This search seeks the share of Mg replaced by Cd for which the density of MgZnS2 (P3m1) equals 4.094 g/cm³ within 0.080 g/cm³. All runs are PBEsol calculations in VASP 6.6.1. Only the settings 0, 33.3, 66.7 and 100 % are available for calculation.

Starting at 0 %, the result is 3.060 g/cm³. A value that is too low at the end of the range leaves only one direction open. This was the case for the first run. The next run used 33.3 %. The calculation gave 3.589 g/cm³.

The last two runs, joined by a straight line, point to about 65 %. The closest available setting, 66.7 %, gives 4.096 g/cm³. This result matches the target of 4.094 g/cm³ within the tolerance. The search ends here, after three runs.

Every run described above appears in the table below, listed in the order it was made.

```json
[
  {"share replaced (%)": 0, "density (g/cm³)": 3.060},
  {"share replaced (%)": 33.3, "density (g/cm³)": 3.589},
  {"share replaced (%)": 66.7, "density (g/cm³)": 4.096}
]
```